This search varies the strain along [1-100] under uniaxial stress for AlGaInP3 (P3m1). The target volume per atom is 21.744 Å³, within 0.020 Å³. Each run is a calculation with PET-OMAD-S in UPET 0.3.1. Calculations can be done at -2.25, -1.5, -0.75 and 0 % and at no other setting.

The search starts at 0 %. The result is 21.940 Å³. Result so far: too high. From physics, stretching a crystal usually gives it more volume. The search therefore continues with −0.75 %, which gives 21.864 Å³. A linear estimate from the last two runs gives about −1.93 %. The run is made at −2.25 %, the nearest setting. Result: 21.713 Å³. Since the target lies between the results at −2.25 % and −0.75 %, the next run is at −1.5 %. It gives 21.789 Å³. No setting meets the tolerance. The neighbouring settings −2.25 % and −1.5 % give results on either side of 21.744 Å³. Neither is close enough. The closest is −2.25 %, with 21.713 Å³. A straight line between the two results reaches 21.744 Å³ at about −1.94 %.

Each run described above appears in the table, in the order in which it was made.

| strain (%) | volume per atom (Å³) |
|---|---|
| 0 | 21.940 |
| −0.75 | 21.864 |
| −2.25 | 21.713 |
| −1.5 | 21.789 |